The question is which of 10 carbon vacancies in crystals that contain carbon has a defect formation energy of -0.5 eV. A tolerance of 0.1 eV is allowed. Each candidate is calculated one at a time with PET-OMat-S in UPET. The maximum shifts of a host atom below are taken from earlier calculations, one per candidate.

| candidate | crystal structure | defect | max. shift of a host atom (Å) |
|---|---|---|---|
| WSiC2 | P6_3mc | C vacancy (next to 3 Si and 1 W), cell of 31 atoms | 0.31 |
| Si3C | P3m1 | C vacancy (site 2 of 2), cell of 31 atoms | 1.35 |
| SiC | R3m | C vacancy (site 1 of 5), cell of 39 atoms | 0.05 |
| Ge7C | C2/m | C vacancy, cell of 31 atoms | 1.67 |
| TaWMo2C4 | P3m1 | C vacancy (next to 6 Mo), cell of 31 atoms | 0.04 |
| TaNbC | P2/m | C vacancy (next to 3 Nb and 3 Ta), cell of 23 atoms | 0.10 |
| Si3Ge5C4 | Pm | C vacancy (site 4 of 4), cell of 23 atoms | 1.00 |
| HfSiC2 | P3m1 | C vacancy (site 2 of 6), cell of 35 atoms | 0.21 |
| ZrHf6TiC2N6 | Pm | C vacancy (site 1 of 2), cell of 31 atoms | 0.07 |
| Al3InC3 | P-6m2 | C vacancy (5-fold site), cell of 27 atoms | 0.22 |

We limit the rule to carbon vacancies in crystals that contain carbon. For these, earlier results show that a larger maximum shift of a host atom mostly means a lower defect formation energy. The next candidate is chosen accordingly. The C vacancy in SiC is calculated first. Its defect formation energy is 3.0 eV. Too high. The next candidate needs a larger maximum shift of a host atom. We take the C vacancy in Ge7C, at 1.67 Å. The result is -0.6 eV. This matches the target of -0.5 eV. The crystal sought is found after two runs.